PbTiO3 (P4mm): finding the biaxial strain in the (001) plane that gives the wanted density

We want the density of PbTiO3 (P4mm) to be 8.111 g/cm³, give or take 0.006 g/cm³. The setting we change is the biaxial strain in the (001) plane. Each run is a PBEsol calculation in SIESTA 5.4.2. Only a fixed set of settings can be run: 0, +0.8, +1.6 and +2.4 %.

At 0 %, the first run gives 8.143 g/cm³. The last value was too high. Since stretching a crystal usually lowers its density, the right move is toward +1.6 %. The result there is 8.073 g/cm³. Draw a straight line through the last two results. It hits the target near +0.73 %. We run at +0.8 %, the closest setting we have, and get 8.112 g/cm³. This is close enough to the target of 8.111 g/cm³, and we stop after three runs.